Targeting a given volume per atom within crystals that contain silver

Which of 14 crystals that contain silver has a volume per atom of 15.9 Å³ within 0.4 Å³? To answer this, the volume per atom was calculated candidate by candidate using PBEsol in VASP. The candidates and their known values of mean atomic mass are given in the table below.

```
candidate          mean atomic mass (u)
InAgO (C2/c)                      79.56
AgSbSe2 (P4/mmm)                  96.89
AgAuSn8 (P2/c)                   125.45
AgIO4 (I4_1/a)                    49.79
AgBiPI (R3m)                     118.68
Ag2Pt (CdI2 type)                136.94
LiAg2P (Heusler)                  63.41
CuAgBr2 (R-3m)                    82.81
Ag4BrCl3 (P4/mmm)                 77.22
Ba2AgClO2 (R-3m)                  75.00
CuAgI2 (R-3m)                    106.30
VBeAg2Se4 (I-4)                   73.95
Na2ScAgF6 (Fm-3m)                 31.28
In2Ag2Te3Se (C2)                 113.39
```

Within crystals that contain silver, earlier results link a higher mean atomic mass to a larger volume per atom in most cases. The candidates were chosen on this basis.

For AgAuSn8, the first candidate, the calculated volume per atom is 24.9 Å³. Since the value exceeds the target, VBeAg2Se4 was taken next because of its lower mean atomic mass of 73.95 u. The result is 22.0 Å³. To lower the result, a candidate with a lower mean atomic mass was selected: Na2ScAgF6, with 31.28 u. It gives 16.2 Å³. This crystal meets the criterion, and the search stops here.